At what biaxial strain in the (0001) plane does GaAlAs2 (R3m) reach a mean nearest-neighbour distance of 2.442 Å, within 0.002 Å? I worked it out with PBEsol calculations in VASP 6.6.1. Runs are only possible at -2.4, -1.6, -0.8 and 0 %, so I'll stick to those.

First I tried 0 %. That gives 2.454 Å.

The current value is too high. I went to −0.8 % because stretching a crystal usually moves its atoms apart, and that run returned 2.443 Å.

This is close enough to 2.442 Å, so no further runs were needed.